The question was which of 16 films that contain arsenic reaches a work function of 4.77 eV within 0.06 eV, and we answered it by calculating one candidate at a time with PBE in the unnamed plane-wave code. The table below lists the mean nearest-neighbour distance of each candidate, as known from earlier calculations.

```
candidate         crystal structure                     film  mean nearest-neighbour distance (Å)
PtAs2(10-11)                  P-3m1                   10.5 Å                                2.498
Sc2Ta2GaAs(110)                F222                    9.1 Å                                2.744
GdCuAs2(100)                 P4/nmm                    5.9 Å                                2.626
GaNi2As(100)                 Pmn2_1                   10.4 Å                                2.343
CsVAs2Te7(100)                   C2                   15.9 Å                                2.729
GaCoCuAs(010)                Pmn2_1                   17.3 Å                                2.382
LaAs(110)                 rock salt                   19.7 Å                                3.037
Mo3Ge4As2(001)                    –  12 Å, As at the surface                                2.711
FeMoAs2(100)                 Pmn2_1                   10.0 Å                                2.421
CoAs(010)                      Pnma                    5.2 Å                                2.268
WSiAs(0001)                       –   9 Å, As at the surface                                2.519
BAs(110)                zinc blende                    5.1 Å                                2.051
KFe2As2(101)                 I4/mmm                    3.6 Å                                2.536
HfFe2Ni2As2(001)                  –   8 Å, Fe at the surface                                2.447
TiMnSbAs(11-20)                P3m1                    5.6 Å                                2.539
Sr4As2O(100)                 I4/mmm                    7.3 Å                                2.753
```

The choice is guided by earlier results for films that contain arsenic, in which a larger mean nearest-neighbour distance mostly came with a smaller work function. We started with GaNi2As(100), which gives 4.64 eV. This is too low, so we turned to a crystal with a smaller mean nearest-neighbour distance: CoAs(010), whose mean nearest-neighbour distance is 2.268 Å, gives 4.80 eV. The search ends with CoAs(010), whose value of 4.80 eV meets the target after two runs.